Screening crystals of space group Pm that contain germanium for a target density

Question: which of 14 crystals of space group Pm that contain germanium reaches a density of 10.01 g/cm³, to within 0.30 g/cm³? Candidates are run one after another with PET-OMat-S in UPET 0.3.1. We already have the mean atomic mass for all candidates, as shown here:

| candidate | mean atomic mass (u) |
|---|---|
| Ni2PdIrSi2Ge2 | 77.2 |
| Pd2Pt2Si3Ge | 95.0 |
| Ni3PtSi2Ge2 | 71.6 |
| Ge3PbTe2SeS | 98.9 |
| CoNi7Si3Ge | 52.2 |
| Ti3VSi3Ge | 43.9 |
| Zr4Pd3PtSiGe3 | 93.8 |
| SiGe5P8 | 45.6 |
| HfTiSiGe | 81.8 |
| Co2Pd2SiGe | 71.9 |
| Zr3SiGe2N8 | 39.9 |
| Co2PdPtGe4 | 88.7 |
| Hf2GeSn3N8 | 64.1 |
| Si5GeP7N | 31.7 |

In earlier results for crystals of space group Pm that contain germanium, the ones with a higher mean atomic mass have mostly had a higher density too. We use this to pick the next candidate.

A first calculation for CoNi7Si3Ge gives a density of 7.78 g/cm³. The result is below the target, so the next candidate should have a higher mean atomic mass. Co2Pd2SiGe, with 71.9 u, comes out at 9.09 g/cm³. A straight line through the last two results puts the target at a mean atomic mass of about 85.7 u. Of the crystals left, Co2PdPtGe4 comes nearest (88.7 u) and gives 9.79 g/cm³. This crystal is the one we were after, and the search ends.